Which of 10 crystals that contain sulfur has a minimum direct gap of 1.30 eV, within 0.07 eV? Minimum direct gap is calculated for one candidate at a time with LDA (VWN) in FLEUR. Input structures: relaxed with PBEsol.

The following table lists the known mean atomic mass of each candidate.

| candidate | mean atomic mass (u) |
|---|---|
| ZnBeS2 (P3m1) | 34.63 |
| Mg6ZnS7 (R-3m) | 31.12 |
| ZrS2 (P4_2/nmc) | 51.78 |
| CdZnS2 (P3m1) | 60.48 |
| MgCdHgS3 (P3m1) | 72.25 |
| Pb3Te2S (I4/mmm) | 151.48 |
| MgZn2Cd3S6 (P3m1) | 57.05 |
| CdS2 (Pa-3) | 58.84 |
| MgZn3S4 (P3m1) | 43.59 |
| MgCdTeS (P3m1) | 74.09 |

The choice of the next candidate follows a trend seen in earlier results for crystals that contain sulfur: a higher mean atomic mass mostly comes with a smaller minimum direct gap.

For MgZn3S4, the first candidate, the calculation gives 2.15 eV. The value is too high. MgCdTeS, whose mean atomic mass is higher at 74.09 u, is calculated next and gives 0.45 eV. A straight line through the last two results puts the target at a mean atomic mass of about 58.84 u. Of the candidates left, CdS2 comes nearest, at 58.84 u, and it gives 1.27 eV. This crystal fits the search, which ends after three runs.